Among 9 crystals of space group Cmcm, which one has a band gap of 1.4 eV (within 0.1 eV)? We compute candidates singly with optB88-vdW in CP2K 2026.2. A relaxation with r2SCAN provides the crystal structures used here.

We start from the known mean atomic mass of all candidates:

```
candidate  mean atomic mass (u)
InI                         121
MoP                          63
NaSbO3                       39
MoB                          53
TlI                         166
MoC                          54
GaMo                         83
AgI                         117
KI                           83
```

Earlier results on crystals of space group Cmcm guide the search. In that group, crystals whose mean atomic mass is higher mostly have a larger band gap. AgI comes first. Its band gap is 0.6 eV. That is too low, so we take a crystal with a higher mean atomic mass: TlI, with 166 u. It gives 2.1 eV. Since the value is too high, we choose InI, with a lower mean atomic mass of 121 u, and obtain 1.4 eV. This meets the target 1.4 eV, so this crystal is the one we look for. The search ends after three runs.